### Finding the strain along [11-20] under uniaxial stress that gives Mo2Te3Se (P3m1) a chosen volume per atom

For Mo2Te3Se (P3m1), I searched for the strain along [11-20] under uniaxial stress that gives a volume per atom of 24.21 Å³ within 0.02 Å³, using calculations with PET-MAD-S 1.6+D3(BJ) in UPET. I could only run the calculations at -1, 0, +1 and +2 %.

The first calculation was at -1 %, and the result was 24.07 Å³.

The value so far was too low. Since stretching a crystal usually gives it more volume, I moved to 0 %, which gave 24.22 Å³.

Because this result is within the tolerance of the target, I did not need any further runs.

Between the runs, the value should pass exactly 24.21 Å³ at about -0.07 %, according to an interpolation.